Calculations with PBE in VASP were used to determine at which share of Zr replaced by Ta the lattice parameter c of Zr2SiGe (Pmmm) came to 4.870 Å, within 0.010 Å. Only the settings 0, 25, 50, 75 and 100 % were available for the runs.

The search began at 25 %, which gave 4.923 Å.

Too high a value had been obtained, and with only one run the direction was unclear. At 50 %, the second run gave 4.866 Å. This met the target within the tolerance, which concluded the search.